### Screening crystals of three elements for a prescribed maximum zone-centre phonon frequency without LO shift

We search 12 crystals of three elements for a maximum zone-centre phonon frequency without LO shift of 614.0 cm⁻¹, allowing a tolerance of 20.0 cm⁻¹. Each candidate is treated individually with MACE at the MACE-MPA-0 level.

Previously calculated values of the volume per atom are available for all candidates and are reported in the table that follows.

| candidate | structure | volume per atom (Å³) |
|---|---|---|
| Mn3Cr3Bi2 | P-6m2 | 16.7 |
| AlCoCu | I4mm | 11.8 |
| Zn5GeO6 | P3m1 | 13.1 |
| TaNb2C3 | P-3m1 | 11.4 |
| TiReB | Fmmm | 11.9 |
| SrTaO3 | cubic perovskite | 13.4 |
| Zr5WN6 | C2/m | 11.9 |
| SrMgB8 | Pmn2_1 | 10.0 |
| Al2TeO6 | P4_2/mnm | 9.9 |
| GaInP2 | R3m | 23.9 |
| AlCo2Ni | P-6m2 | 11.6 |
| AlCu2Sn3 | Fmm2 | 19.9 |

Earlier results for crystals of three elements show that those with a larger volume per atom mostly have a lower maximum zone-centre phonon frequency without LO shift. This tendency guides the choice of candidates.

The initial candidate, AlCoCu, returns a maximum zone-centre phonon frequency without LO shift of 284.0 cm⁻¹. The result being too low, the search proceeds to Al2TeO6, whose volume per atom of 9.9 Å³ is smaller. It returns 748.5 cm⁻¹. The linear estimate based on the preceding two results gives a volume per atom of roughly 10.5 Å³. We therefore calculate SrMgB8 (10.0 Å³), the closest remaining candidate, and obtain 933.5 cm⁻¹. The result for SrMgB8 moved away from the target, contrary to the rule of thumb, indicating that the volume per atom is not the only factor. The search continues. With the result too high, AlCo2Ni is selected for its larger volume per atom (11.6 Å³). Its calculated value is 333.9 cm⁻¹. A linear estimate places the target at a volume per atom of about 10.9 Å³. Among the candidates still available, TaNb2C3 (11.4 Å³) lies nearest and returns 626.1 cm⁻¹. Its result meets the target of 614.0 cm⁻¹, so this is the crystal that was looked for.